# Mean nearest-neighbour distance of CaB6 (Pm-3m) and the thickness of a film with (110) faces required for a given value

The task is to find the thickness of a film with (110) faces at which CaB6 (Pm-3m) has a mean nearest-neighbour distance of 1.855 Å, to within 0.001 Å. The answer is sought through PBE calculations in Quantum ESPRESSO 7.5. Results can be obtained at 5.9, 8.8, 11.7 and 14.7 Å and at no other setting.

Starting at 5.9 Å, one obtains 1.841 Å. The search began at the end of the range. That first value was too low. So the remaining settings all lie on one side. Next comes 8.8 Å, which gives 1.852 Å. The previous step moved towards the target without reaching it. Continuing to 11.7 Å yields 1.855 Å. This falls within the tolerance of the target, so the search ends.